The aim here is to find the pressure at which TiMnO3 (R3c) has a band gap of 1.38 eV, to within 0.01 eV. The runs were done with r2SCAN in GPAW. Calculations are available only at the following settings: 0, 2.5, 5 and 7.5 GPa.

The search begins at 2.5 GPa, which gives 1.46 eV. Too high so far, and one point is not enough to choose a direction. The second run, at 0 GPa, gives 1.51 eV. From the last two runs, a linear estimate places the target at about 6.5 GPa. At 7.5 GPa, the closest available setting, the result is 1.39 eV. That meets the target within the tolerance, which ends the search after three runs.